We're looking among 11 crystals that contain platinum for one with a formation energy of -0.280 eV/atom, give or take 0.020 eV/atom. Each candidate is calculated with r2SCAN+D3(BJ) in GPAW, one after the other.

What we already know for every candidate is the mean atomic mass, listed here.

```
candidate	structure	mean atomic mass (u)
TaPt2SnSe8	P2/m	110
HfPtSe4	P2/m	115
PtW3Se3S5	P3m1	95
TaPt2SnTe8	P2/m	143
Pt4Se7S	Pm	114
TaPtTe4	P2/m	148
Pt2Sn2SeS7	Cm	78
TaPtSe4	P2/m	115
ZrPtAs2Cl2	P2/m	85
VPt2Te3Se3	P3m1	118
TaPtS4	P2/m	84
```

The choice is guided by earlier results for crystals that contain platinum, in which a higher mean atomic mass mostly came with a higher formation energy.

Let's begin with TaPtS4. Its formation energy is -0.777 eV/atom. Too low. We go to a higher mean atomic mass and take TaPt2SnTe8, whose mean atomic mass is 143 u. That gives -0.279 eV/atom. This is close enough to the target of -0.280 eV/atom, so the search can stop with this crystal.